## Workflow record: volume per atom of Al2SbP (P-4m2) controlled by strain along [100] under uniaxial stress

This search looked for the strain along [100] under uniaxial stress that brought the volume per atom of Al2SbP (P-4m2) to 24.765 Å³, with a tolerance of 0.030 Å³, using PBE+D3 in VASP. The workflow allowed runs at -2.4, -1.2, 0, +1.2 and +2.4 % and at no other settings.

At +2.4 %, the first run gave 25.035 Å³. Because stretching a crystal usually gives it more volume, a result that was too high indicated which side to search next. The workflow ran 0 % and obtained 24.752 Å³. The tolerance was met at this point, and the search ended. Interpolated between the runs, the setting for exactly 24.765 Å³ was about +0.11 %.